We want the biaxial strain in the (010) plane at which HfTiC2 (Pmmn) has a mean nearest-neighbour distance of 2.2350 Å, give or take 0.0010 Å. To find it we run PBE calculations with GPAW. Now, runs can be done at 0, +0.75, +1.5 and +2.25 %, but not at any other setting.

We start at +2.25 %, which gives 2.2396 Å. The value so far is too high, and since stretching a crystal usually moves its atoms apart, the next setting to try is +0.75 %, which gives 2.2278 Å. A straight line through the last two runs reaches the target at about +1.67 %. The nearest setting we can use is +1.5 %, and it gives 2.2350 Å. This lands close enough to 2.2350 Å, so we are done after three runs.